Which thickness of a film with (110) faces gives CdO (zinc blende) the wanted electron affinity

Runs with PBE+D3 in GPAW 26.7.0 determine at which thickness of a film with (110) faces the electron affinity of CdO (zinc blende) equals 5.284 eV, within 0.030 eV. A relaxation with PBEsol precedes these calculations and supplies the crystal structures. We can run calculations only at 5.4, 7.2, 9 and 10.8 Å.

We start at 9 Å and obtain 5.134 eV. The value lies below the target. A single run gives no direction, so we try 7.2 Å next and obtain 5.075 eV.

Reversing the direction, we try 10.8 Å and get 5.265 eV. With the result inside the tolerance around the target of 5.284 eV, the search finishes after three runs.